At which strain along [001] under uniaxial stress does the transverse strain of BeS (zinc blende) reach 0.47 %, within 0.04 %? We answer this with r2SCAN calculations in VASP. The calculations cover only the settings -1.5, -0.75, +0.75 and +1.5 %.

We start the search at -0.75 %, which gives 0.22 %. The value so far is too low. Since a crystal that is stretched in one direction usually shrinks across it, the next run moves to -1.5 %, which gives 0.44 %. At -1.5 % the result, 0.44 %, matches 0.47 % within the tolerance. This ends the search.